Which of 9 crystals of space group C2 has a formation energy of -2.59 eV/atom, within 0.08 eV/atom? We calculate the formation energy with PBEsol in VASP, one candidate after another. The table below collects the mean nearest-neighbour distance of every candidate from earlier calculations.

| candidate | mean nearest-neighbour distance (Å) |
|---|---|
| CoNi3Pd2 | 2.52 |
| ScInCu2W4O16 | 1.90 |
| Al5BO | 1.97 |
| Ga3In5P8 | 2.43 |
| Y2Sc4AlIn3N10 | 2.21 |
| Zn2GaIn3Te8 | 2.68 |
| TiGe4SnO12 | 1.77 |
| ZnGa2Se2S2 | 2.33 |
| Na2TaNbO6 | 2.04 |

For crystals of space group C2, earlier results link a larger mean nearest-neighbour distance to a mostly higher formation energy, and the search relies on this link.

The search starts at Zn2GaIn3Te8, whose formation energy is -0.32 eV/atom. We continue with Na2TaNbO6, whose mean nearest-neighbour distance is smaller at 2.04 Å, because the last result is too high. This yields -2.61 eV/atom. This crystal is the one the search looks for, so it ends here.